Goal: find, among 11 crystals of three elements, a crystal whose c-axis Drude plasma energy is 5.8 eV within 0.2 eV. Calculations use LDA in SIESTA, one candidate at a time. The geometries used here come from an earlier relaxation with PBEsol. Known Fermi velocities of the candidates, taken from earlier calculations:

| candidate | mean Fermi velocity (×10⁵ m/s) |
|---|---|
| TaSiC2 (P-4m2) | 4.13 |
| HfWC (P3m1) | 2.25 |
| WSiC2 (R3m) | 3.47 |
| TiWC (P3m1) | 2.20 |
| NbSiC2 (R3m) | 3.46 |
| WSiGe (I4mm) | 4.94 |
| NbSiC2 (P-4m2) | 3.54 |
| TiWN (P3m1) | 5.46 |
| MoSiC2 (P-4m2) | 3.97 |
| TaSiC2 (R-3m) | 6.66 |
| HfWSi (P3m1) | 3.63 |

Earlier results for crystals of three elements show that those with a higher Fermi velocity mostly have a higher c-axis Drude plasma energy. This guides the choice among the candidates.

1. For TaSiC2 (R-3m), the first candidate, the calculated c-axis Drude plasma energy is 6.4 eV.
2. The result lies above the target, so the search moves to a lower Fermi velocity. TiWN, at 5.46 ×10⁵ m/s, gives 5.7 eV.

Found it. This crystal meets the tolerance after two runs.